The question addressed here is which biaxial strain in the (001) plane gives ZrTi3Si3Ge (Pm) a mean nearest-neighbour distance of 2.5210 Å, to within 0.0020 Å. Runs are carried out with PET-OMat-S in UPET 0.3.1. The set of permitted settings is limited to -2.25, -1.5, -0.75 and 0 %, and any run must use one of these.

At -2.25 %, the starting point, the result is 2.5076 Å. It is known that stretching a crystal usually moves its atoms apart. With the present value too low, the search therefore moves to -1.5 %, which returns 2.5203 Å. That lies within tolerance of the target of 2.5210 Å, and the search stops after two runs.